### LaAl2BiO6 (I-42m): biaxial strain in the (001) plane required for a target strain normal to the plane

Calculations with PBE in VASP determine at which biaxial strain in the (001) plane the strain normal to the plane of LaAl2BiO6 (I-42m) reaches 1.294 % within 0.100 %. Computations were restricted to -1.5, -0.75, +0.75 and +1.5 %.

At +1.5 %, the first run yields -1.233 %. The value so far is too low. Since a crystal that is stretched in a plane usually gets thinner across it, the next setting is -0.75 %, which gives 0.663 %. A straight line through the last two runs reaches the target at about -1.50 %. The nearest available setting, -1.5 %, gives 1.354 %. This is within tolerance of the target, and the search ends.